Calculations with Stillinger-Weber in LAMMPS were used to find the share of Zn replaced by Cd at which Zn5Te2Se2S (Cm) has a bulk modulus of 82.51 GPa, within 1.00 GPa. The calculations are limited to 0, 20, 60 and 80 %.

We started at 60 % and obtained 57.75 GPa. Since one run alone gives no direction and the value was too low, a second run followed at 20 %. It yielded 72.58 GPa. A further step in the same direction, to 0 %, gave 82.25 GPa. This lies within the tolerance of the target value. No further runs are needed.